Runs with PBEsol in the unnamed plane-wave code were made to find the pressure at which CuCl (wurtzite) had a band gap of 0.53 eV, within 0.02 eV. The workflow allowed runs at -2, -1, 0, 0.3, 0.7, 1.5, 3, 5, 7.5 and 10 GPa and at no other settings.

The first run, at 7.5 GPa, gave 0.86 eV. As the value exceeded the target and one run could not show the direction, a second run was made at 10 GPa. It returned 0.98 eV. A linear estimate from the last two runs put the target at about 0.62 GPa, so the next run was made at the nearest available setting, 0.7 GPa. It gave 0.62 eV. From the last two runs, a linear estimate placed the target near −1.62 GPa. The nearest available setting, −2 GPa, gave 0.52 eV. This was within the tolerance of the target, and the search ended after four runs.